At which share of Sn replaced by Sb does the volume per atom of Ag3Sn (Pmmn) reach 19.592 Å³, within 0.020 Å³? I answer this with PET-OMat-S calculations in UPET 0.3.1. Only the following settings can be used for a run: 0, 25, 50, 75 and 100 %.

The run at 50 % comes first and gives 19.630 Å³. Too high so far. I need a second point to see the direction, and the run at 0 % gives 19.461 Å³. Since the target falls between the values at 0 % and 50 %, I try 25 % next and get 19.551 Å³. The search ends without a match. The target of 19.592 Å³ lies between the results for 25 % and 50 %, two neighbouring settings, but neither result is within the tolerance. The closest is 50 %, with 19.630 Å³. A straight line between the two results reaches the target at about 38 %.